Among 8 crystals that contain scandium, we seek one with an effective electron mass of 0.45 mₑ, allowing a deviation of 0.01 mₑ. Each candidate is calculated separately with optB88-vdW, using CP2K. The geometries come from an earlier relaxation with PBE and were kept as they were for the present calculations.

Earlier calculations give the band gap of each candidate, and these values are listed in the following table.

```
candidate     structure  band gap (eV)
ScGaBN3            P3m1          2.344
ScTaO4           P2_1/c          3.731
Sc2Ga2InN5         R-3m          0.965
YSc4Al4InN10        P-1          1.038
Sc2Al2GaInN6         C2          1.786
Sc5Al3N8           P2/m          0.565
Sc5InN6            Cmmm          0.417
Sc5InN6            C2/m          0.794
```

Since earlier results for crystals that contain scandium show that those with a larger band gap mostly also have a larger effective electron mass, the band gap served as a guide in choosing the next candidate.

The first candidate is Sc5InN6 (Cmmm), which gives 0.29 mₑ. Being below the target, this calls for a larger band gap. The next candidate is therefore Sc5InN6 (C2/m), whose band gap of 0.794 eV leads to 0.36 mₑ. A straight line through the last two results puts the target at a band gap of about 1.279 eV. Of the candidates left, YSc4Al4InN10 comes closest, with 1.038 eV, and gives 0.45 mₑ. This crystal is the one that was looked for, and the search stopped here.